Search among crystals of space group P-3m1 for a crystal with a given longitudinal speed of sound

Among 13 crystals of space group P-3m1, a crystal with a longitudinal speed of sound of 4.46 km/s, within 0.20 km/s, was sought. Candidates were calculated one after another using MACE-MPA-0 in MACE.

The following values of volume per atom, one per candidate, came from earlier calculations.

```
candidate   volume per atom (Å³)
Sc5InN6                   11.760
La3Sb2S                   31.702
Y3Sb2S                    26.960
K3I2Cl                    41.102
CsKI2                     53.050
NbAlTe2                   24.249
Zr3HfV2N6                 11.275
Ta2VC3                    10.503
Sc3Sb2S                   22.847
Ba3CaRu2S9                24.363
Al3Co2Ir                  12.425
LuYO3                     13.257
ScIn3O6                   13.684
```

In earlier results for crystals of space group P-3m1, a lower longitudinal speed of sound was mostly found where the volume per atom was larger. This trend guided the search.

1. Ta2VC3 was calculated first and gave 7.09 km/s.
2. The result was above the target, so the next candidate had a larger volume per atom. This was La3Sb2S (31.702 Å³), which gave 4.00 km/s.
3. A straight line through the last two results put the target at a volume per atom of about 28.546 Å³. Of the remaining candidates, Y3Sb2S came nearest, with 26.960 Å³, and it gave 4.52 km/s.

This crystal was accepted as the one sought, which ended the search.